This search covered 11 crystals of space group Pm-3m and sought a density of 5.19 g/cm³, within 0.10 g/cm³. Each candidate was calculated individually with optB88-vdW using SIESTA.

The mean atomic mass, already known for every candidate, is listed in the following table.

<table>
<tr><th>candidate</th><th>mean atomic mass (u)</th></tr>
<tr><td>Zn4Se3S</td><td>66</td></tr>
<tr><td>Te5S3</td><td>92</td></tr>
<tr><td>S</td><td>32</td></tr>
<tr><td>K3NaF4</td><td>27</td></tr>
<tr><td>BaSr3O4</td><td>58</td></tr>
<tr><td>Li8S3O</td><td>14</td></tr>
<tr><td>Mg4Se3S</td><td>46</td></tr>
<tr><td>NiRu3Si8</td><td>49</td></tr>
<tr><td>Pb4Se3S</td><td>137</td></tr>
<tr><td>Li3AgCl4</td><td>34</td></tr>
<tr><td>GaIn3P4</td><td>67</td></tr>
</table>

Earlier results for crystals of space group Pm-3m showed that those with a higher mean atomic mass mostly had a higher density. This trend guided the choice of candidates.

We began with Li8S3O, which gave 1.67 g/cm³. The value lay below the target, and the search moved to a higher mean atomic mass. The candidate GaIn3P4, with a mean atomic mass of 67 u, gave 5.29 g/cm³. This crystal was accordingly the one sought, and no further candidates were examined after two runs.